The question was at which strain along [100] under uniaxial stress the mean nearest-neighbour distance of AlGaCu2Se4 (I-4) would come to 2.397 Å, with a tolerance of 0.001 Å. Calculations with PBEsol in VASP were used to answer it. Runs were limited to -1.5, 0, +1.5 and +3 %, and the answer was sought among these settings only.

The first run, at +1.5 %, gave 2.401 Å. The next setting followed from physics: stretching a crystal usually moves its atoms apart. As the value was too high, we ran −1.5 %, which gave 2.394 Å. A linear estimate from the last two runs put the target at about −0.2 %, so we ran at 0 %, the closest setting available. It gave 2.397 Å. This met the requirement, and no further runs were made.